Screening of crystals of two elements for a target maximum zone-centre phonon frequency without LO shift

Using VASP 6.6.1 and PBEsol, the maximum zone-centre phonon frequency without LO shift of 12 crystals of two elements is calculated one candidate at a time until a value of 212 cm⁻¹ within 9 cm⁻¹ is found. The table below lists the known mean atomic mass of each candidate.

```
candidate    structure  mean atomic mass (u)
SrSi2             R-3m                    48
Al3Ag2           P-3m1                    59
CdAg3       Cu3Au type                   109
ZrZn3       Cu3Au type                    72
PtSn         NiAs type                   157
Ti2Ta3          I4/mmm                   128
SiSn              Pmma                    73
MoN          rock salt                    55
Al2Mo           P4/mmm                    50
LuRh2      cubic Laves                   127
NbCu            P4/mmm                    78
CoAg2         fluorite                    92
```

For crystals of two elements, earlier results indicate that the maximum zone-centre phonon frequency without LO shift is mostly lower where the mean atomic mass is higher. Candidates are chosen accordingly. The search starts with SrSi2, which gives 402 cm⁻¹. As the last value lies above the target, Ti2Ta3, with a higher mean atomic mass of 128 u, follows. It yields 212 cm⁻¹. This result is close enough to 212 cm⁻¹, and the crystal is taken as the one sought. In total, two runs were made.